**Search among crystals of space group R-3m that contain sulfur for a target Fermi velocity**

The question is which of 8 crystals of space group R-3m that contain sulfur has a Fermi velocity equal to 4.8 ×10⁵ m/s to within 0.2 ×10⁵ m/s. Candidates are calculated one after another with PBEsol, using GPAW. The geometries are those obtained from an earlier relaxation with PBE.

Known values of mean atomic mass for all candidates:

| candidate | mean atomic mass (u) |
|---|---|
| HgSbS2 | 96.62 |
| Cu2SO | 43.79 |
| KTiS2 | 37.77 |
| Mn2TeS | 67.38 |
| AuSbS2 | 95.71 |
| Cd2TeS | 96.12 |
| Co2SO | 41.48 |
| Fe2SO | 39.94 |

For crystals of space group R-3m that contain sulfur, earlier results indicate that mean atomic mass and Fermi velocity mostly rise together: a higher mean atomic mass goes with a higher Fermi velocity. This relation is used to select candidates. Run 1, AuSbS2: 6.6 ×10⁵ m/s. The value is too high. Cu2SO, with its lower mean atomic mass of 43.79 u, is calculated next and yields 4.8 ×10⁵ m/s. Cu2SO meets the target with 4.8 ×10⁵ m/s. The search required two runs.